The aim is to identify, among 15 films with (110) faces that contain oxygen, one whose band gap equals 1.74 eV within 0.20 eV. Each candidate is calculated separately in the unnamed code using PBEsol. Earlier calculations provide the mean nearest-neighbour distance for every candidate, as given in the following table.

```
candidate	crystal structure	film	mean nearest-neighbour distance (Å)
Eu3Gd2O5(110)	–	9 Å, Gd at the surface	2.37
Mg3Zn2O5(110)	I4/mmm	6.4 Å	2.10
MoO2(110)	fluorite	8.7 Å	2.06
WSnO4(110)	I4_1md	4.8 Å	1.84
SiGeO4(110)	C222_1	15.0 Å	1.65
GeO2(110)	C222_1	4.4 Å	1.75
PaYO4(110)	I4_1/amd	5.7 Å	2.16
LaSO(110)	Cmce	8.0 Å	2.19
Ge3Se5O(110)	–	7 Å, O at the surface	2.24
Ca2Ti2MnO8(110)	C2/m	5.2 Å	1.90
IrO2(110)	rutile	12.6 Å	1.95
YPO4(110)	I4_1/amd	9.7 Å	1.67
NiWO4(110)	P2/c	7.1 Å	1.86
SiO2(110)	C222_1	4.3 Å	1.63
Ba3ZnN2O(110)	P4/mmm	11.5 Å	2.24
```

Earlier results for films with (110) faces that contain oxygen show that those with a larger mean nearest-neighbour distance mostly have a smaller band gap. This trend guides the choice of the next candidate. Calculated first, SiO2(110) gives a band gap of 5.53 eV. That is too high, so the next candidate has a larger mean nearest-neighbour distance: Mg3Zn2O5(110), at 2.10 Å. It gives 2.18 eV. A linear estimate from the two most recent results places the target near a mean nearest-neighbour distance of 2.16 Å. The closest remaining candidate is PaYO4(110) (2.16 Å), which yields 2.93 eV. For PaYO4(110) the value moved in the wrong direction. This indicates that the mean nearest-neighbour distance does not fully determine the result, and the search goes on. With the value too high, Eu3Gd2O5(110) is chosen next for its larger mean nearest-neighbour distance of 2.37 Å. The calculation returns 0.00 eV. Too low. The search turns to LaSO(110), whose mean nearest-neighbour distance of 2.19 Å is smaller, and finds 1.90 eV. This is close enough to the target of 1.74 eV, and the search concludes with this crystal after five runs.